A search over strain along [110] under uniaxial stress for a target density in SnPb3Se4 (P4/mmm)

For SnPb3Se4 (P4/mmm), we look for the strain along [110] under uniaxial stress that gives a density of 7.44 g/cm³, accepting a deviation of 0.01 g/cm³. The runs are done with VASP at the PBE level. For this question, only the settings 0, +0.8, +1.6 and +2.4 % are open to us in the runs.

Run 1 is made at +0.8 %. Result: 7.38 g/cm³.

Known from physics: stretching a crystal usually lowers its density. With the current value too low, the search moves to 0 % and obtains 7.44 g/cm³. Since this value is within the tolerance, we stop here, after two runs.